For AlAs (rock salt), the lattice parameter a depends on the share of As replaced by P. We look for the setting that gives 5.21 Å, within 0.01 Å, using r2SCAN in GPAW. The available settings are limited to 0, 25, 50, 75 and 100 %. Other settings cannot be computed.

The search begins at 0 %, and this run gives 5.27 Å.
The first setting tried was the outermost one available. The value it produced was too high. Only one direction is left open. The next run uses 25 % and returns 5.21 Å.
That is close enough to 5.21 Å, and we can stop here.